The question for this part of the work was which of 10 single layers reaches an in-plane Young's modulus of 105.5 N/m, within 2.0 N/m. We answered it with PET-OMAD-S calculations in UPET, one candidate after another.

The table below lists the mean nearest-neighbour distance of the candidates, taken from calculations carried out earlier.

| candidate | mean nearest-neighbour distance (Å) |
|---|---|
| Ge2Sb2S5 | 2.66 |
| MoSe2 | 2.51 |
| NbWTe3S | 2.58 |
| WO2 | 2.03 |
| In2SeS | 2.58 |
| PbBrF | 2.73 |
| WMoTe4 | 2.72 |
| GeSnTeSe | 2.69 |
| W2MoTe6 | 2.72 |
| TiMoTe4 | 2.72 |

Earlier results for single layers show that those with a larger mean nearest-neighbour distance mostly have a lower in-plane Young's modulus, and this was used to guide the choice of candidates.

For PbBrF, the first candidate, the in-plane Young's modulus turned out to be 43.9 N/m.

That was lower than wanted, so the search continued with MoSe2, which has a smaller mean nearest-neighbour distance at 2.51 Å. Its result was 103.0 N/m.

As that fell short of the target, WO2 followed, a crystal with a smaller mean nearest-neighbour distance (2.03 Å), and it gave 242.3 N/m.

After three runs, the search closes without finding the crystal it was looking for. The rule behind the search, applied to the results so far, calls for a mean nearest-neighbour distance between 2.03 Å and 2.51 Å, but no candidate that remains untried lies within those bounds. Of the crystals computed, MoSe2 came closest, with 103.0 N/m.